Setting the density of Ga5As3N2 (C2) by adjusting the biaxial strain in the (100) plane

Which biaxial strain in the (100) plane brings the density of Ga5As3N2 (C2) to 5.621 g/cm³, within 0.010 g/cm³? PET-OMat-S calculations in UPET give the answer. We can run at -3, -2, -1 and 0 % only.

The search starts at 0 %, which gives 5.546 g/cm³.
Because stretching a crystal usually lowers its density, a value that is too low points to -2 % as the next setting. It gives 5.691 g/cm³.
A straight line through the two latest runs hits the target at about -1.0 %. At -1 %, the nearest available setting, the result is 5.619 g/cm³.
This meets the target of 5.621 g/cm³ within tolerance, and no further runs are needed.